We search for the biaxial strain in the plane normal to [001] that gives Cd2SnO4 (Pbam) a band gap of 0.59 eV within 0.01 eV. The band gap is calculated with PBEsol in the unnamed code. Only the settings -3.47, 0, +0.44 and +0.68 % are available for calculation.

Starting at +0.44 %, the result is 0.46 eV. This value is too low. One run does not show which way to move, so a second run is made at 0 %. It gives 0.48 eV.

From a straight line through the last two results, the target lies at about −2.42 %. The next run is at −3.47 % and gives 0.59 eV. The target is met within the tolerance. The search ends with this run.